BaSrRu2O6 (Imm2): adjusting the biaxial strain in the (001) plane to reach a given volume per atom

In this exercise we ask at which biaxial strain in the (001) plane the volume per atom of BaSrRu2O6 (Imm2) reaches 12.603 Å³, within 0.020 Å³. We answer the question with PET-OMat-S calculations in UPET. For this task, the runs have been set up at -3, -2, -1 and 0 % and at no other settings.

Our first run is at 0 %, and it comes out at 12.903 Å³. Our current result is too high, and we know that stretching a crystal usually gives it more volume. This tells us which side of the range to search, and the next run, with -1 %, gives 12.751 Å³. If we draw a straight line through the two most recent results, it meets the target near -2.0 %. We therefore run at -2 %, the closest setting we can use, and get 12.602 Å³. This meets the target of 12.603 Å³ within the tolerance, and the search is complete.